Among 13 crystals that contain chlorine, one with a volume per atom of 22.08 Å³ to within 0.90 Å³ was sought. Candidates were calculated one at a time with r2SCAN in the unnamed code. Below, the candidates are listed together with their mean atomic mass, which is known beforehand.

| candidate | structure | mean atomic mass (u) |
|---|---|---|
| In4BrCl3 | Cm | 81 |
| CsKICl | P4/mmm | 84 |
| K3I2Cl | P-3m1 | 68 |
| Li2BrCl | P3m1 | 32 |
| Ca4Cl5F3 | Pm | 33 |
| RbClO3 | R3m | 34 |
| Mg2BrCl3 | P-6m2 | 39 |
| CsTlSnCl6 | F-43m | 74 |
| CsSrCl3 | cubic perovskite | 65 |
| Rb2SbCl6 | Fm-3m | 56 |
| In2AuCl3 | P-3m1 | 89 |
| NiCl | rock salt | 47 |
| K6MnCl8 | Fm-3m | 38 |

In earlier results for crystals that contain chlorine, a higher mean atomic mass usually came with a larger volume per atom. Candidates were selected with this in mind.

1. To begin, K6MnCl8 is taken, giving a volume per atom of 31.80 Å³.
2. Too high. A crystal with a lower mean atomic mass is chosen, Li2BrCl (32 u), and gives 22.69 Å³.

The search thus ends with this crystal, which meets the target within the tolerance.